Searching silver-doped crystals that contain gold for a given substitution energy

The question here is which of 8 silver-doped crystals that contain gold reaches a substitution energy of −0.172 eV, within 0.030 eV. Candidates are calculated one after the other with MACE-MPA-0, using MACE.

Listed below is the change in volume per atom for each candidate, known from calculations carried out earlier.

\begin{tabular}{lrrr}
\hline
candidate & crystal structure & defect & change in volume (\%) \\
\hline
In2Au & antifluorite & Ag-doped, cell of 24 atoms & 0.11 \\
BeAu & P2\_13 & Ag-doped, cell of 32 atoms & -0.11 \\
Hf2CuAuSi4 & P-4m2 & Ag-doped, cell of 32 atoms & 1.19 \\
Au & hcp & Ag-doped, cell of 36 atoms & -0.04 \\
NaAu2 & cubic Laves & Ag-doped, cell of 24 atoms & 0.13 \\
In2AuSn2 & C222 & Ag-doped, cell of 30 atoms & 0.13 \\
Cu5Au2Pd & P4/mmm & Ag-doped, cell of 32 atoms & -0.06 \\
AuPt3 & Cmmm & Ag-doped, cell of 32 atoms & -0.21 \\
\hline
\end{tabular}

Among silver-doped crystals that contain gold, earlier results suggest that a larger change in volume per atom mostly goes with a higher substitution energy. The search uses this to choose the next candidate. The first candidate is Ag-doped Hf2CuAuSi4, and its substitution energy comes out as 0.793 eV. The last result is too high, so a crystal with a smaller change in volume per atom is next: Ag-doped Au, whose change in volume per atom is −0.04 %. It gives −0.166 eV. This crystal meets the target of −0.172 eV, which ends the search.